## Finding the pressure that gives SrSnO3 (Imma) its target minimum direct gap

This part of the work searches over pressure for SrSnO3 (Imma) until its minimum direct gap matches 4.05 eV to within 0.03 eV, using HSE06 calculations in VASP. Runs are only possible at 0, 2.5, 5, 7.5 and 10 GPa.

First up is the run at 5 GPa, which gives 3.90 eV. Since the value is too low and one run can't show the direction, we checked 2.5 GPa as well, which gives 3.73 eV.

A straight line through the last two runs reaches the target at about 7.2 GPa. The nearest setting we can use is 7.5 GPa, which gives 4.06 eV. We are now within the tolerance of the target, so no further runs are needed. In total the search took three runs.